Density of IrSi (Pnma) as a function of share of Ir replaced by Co, and where it meets the target

At what share of Ir replaced by Co does the density of IrSi (Pnma) come to 11.8 g/cm³, within 0.3 g/cm³? The runs below, done with PBEsol in VASP, answer this. I should say that runs are possible at 0, 25, 50 and 100 % and at nothing in between.

The first run, at 50 %, gave 10.0 g/cm³.

This is below the target, but a single run doesn't show which way to move. A second run at 100 % gave 6.4 g/cm³.

Drawing a straight line through the last two results puts the target at roughly 25 %. The closest setting I could use was 25 %, and it gave 11.6 g/cm³.

This result is close enough to 11.8 g/cm³, so no further runs are needed. The search took three runs in total.